**A search among crystals that contain cadmium for a given volume per atom: progress report**

We are looking for a crystal among 11 crystals that contain cadmium whose volume per atom is 21.3 Å³, to within 0.5 Å³. Each candidate is calculated with PBE in VASP, one after the other.

For each candidate we already know the mean atomic mass, as shown below.

| candidate | mean atomic mass (u) |
|---|---|
| Zn3CdS4 (P-43m) | 55 |
| Mg2CdO3 (C2/m) | 35 |
| YMg2CdSe (I4/mcm) | 66 |
| Cd4SbO (I4/mmm) | 98 |
| CdF2 (rutile) | 50 |
| Cd2TeO3 (P-6m2) | 67 |
| CdSb2O4 (C2/m) | 60 |
| InCd3O (Pmmm) | 94 |
| Cd4Se3 (P-3m1) | 98 |
| Be3CdSe4 (I4mm) | 57 |
| Be2CdS2 (Cmmm) | 39 |

Earlier results for crystals that contain cadmium show that those with a higher mean atomic mass mostly have a larger volume per atom. We use this to guide the choice of candidates.

We started with Be3CdSe4, which gives 23.2 Å³. The result is above the target, which points to a crystal with a lower mean atomic mass. Next is CdF2 (50 u), giving 16.2 Å³. A linear estimate from the two most recent results gives a mean atomic mass of about 55 u. The nearest remaining crystal is Zn3CdS4, with 55 u, and it gives 21.6 Å³. This is within the tolerance, so this crystal is the one sought.